The question addressed was which of 9 crystals that contain arsenic would have a minimum optical phonon frequency of 23 cm⁻¹ with a tolerance of 2 cm⁻¹. Calculations with PET-OMAD-S in UPET were performed on one candidate at a time.

For all candidates, the mean atomic mass was available beforehand. The values are listed below.

```json
[
  {"candidate": "CdAs2 (I4_122)", "mean atomic mass (u)": 87.4},
  {"candidate": "Al5SbAs4 (Imm2)", "mean atomic mass (u)": 55.6},
  {"candidate": "Ga3In2AuAs6 (P3m1)", "mean atomic mass (u)": 90.4},
  {"candidate": "HgPbAsBr (R3m)", "mean atomic mass (u)": 140.7},
  {"candidate": "CaFe2As2 (I4/mmm)", "mean atomic mass (u)": 60.3},
  {"candidate": "Al3Ga2As2P3 (Cm)", "mean atomic mass (u)": 46.3},
  {"candidate": "CaSn2BiAs (P3m1)", "mean atomic mass (u)": 112.3},
  {"candidate": "NaLaAl2As2 (Pm)", "mean atomic mass (u)": 61.0},
  {"candidate": "Al2In4AsP5 (Pm)", "mean atomic mass (u)": 61.9}
]
```

Earlier results for crystals that contain arsenic showed that those with a higher mean atomic mass mostly had a lower minimum optical phonon frequency, and this guided the choice of candidates.

1. The first candidate was CaSn2BiAs, whose minimum optical phonon frequency came out as 48 cm⁻¹.
2. As the value exceeded the target, the next candidate was HgPbAsBr, whose mean atomic mass was higher at 140.7 u. The result was 21 cm⁻¹.

This result identified the crystal that had been sought, after two runs.